On the dependence of the volume per atom of Ti2GeC (P6_3/mmc) on biaxial strain in the (10-10) plane

The aim is to find, by calculation with PBEsol in the unnamed code, the biaxial strain in the (10-10) plane for which the volume per atom of Ti2GeC (P6_3/mmc) equals 13.081 Å³ within 0.010 Å³. Calculations are available at 0, +0.5, +1 and +1.5 % and at no other settings.

At +1 %, the starting point, the result is 13.177 Å³. So far the result is too high. It is known that stretching a crystal usually gives it more volume, and this points the search toward +0.5 %. The value there is 13.087 Å³. This lies within the tolerance of the target, and the search ends after two runs.